The task was to find which of 8 crystals that contain tungsten had a density of states near the Fermi level of 0.494 states/eV per atom, within 0.020 states/eV per atom. The density of states near the Fermi level was calculated with RPBE in PySCF 2.15.1 for one candidate at a time. All structures used here had first been relaxed with PBE.

For all candidates, the mean atomic mass was available in advance, as listed in the following table.

\begin{tabular}{lrr}
\hline
candidate & structure & mean atomic mass (u) \\
\hline
NbW2 & Cmmm & 154 \\
NbW & Cmmm & 138 \\
NbW & CsCl type & 138 \\
WSiGe & I4mm & 95 \\
NbW & P2\_1/m & 138 \\
WP2 & Cmc2\_1 & 82 \\
HfW3C4 & P-43m & 97 \\
NbW & R-3m & 138 \\
\hline
\end{tabular}

We used a trend seen in earlier results for crystals that contain tungsten: a higher mean atomic mass mostly went with a higher density of states near the Fermi level.

1. The search began with WP2. Its density of states near the Fermi level was calculated as 0.184 states/eV per atom.
2. The value fell short of the target, so the search turned to a crystal with a higher mean atomic mass, HfW3C4 at 97 u. The result was 0.493 states/eV per atom.

That result matched 0.494 states/eV per atom within the tolerance, so the search stopped after two runs.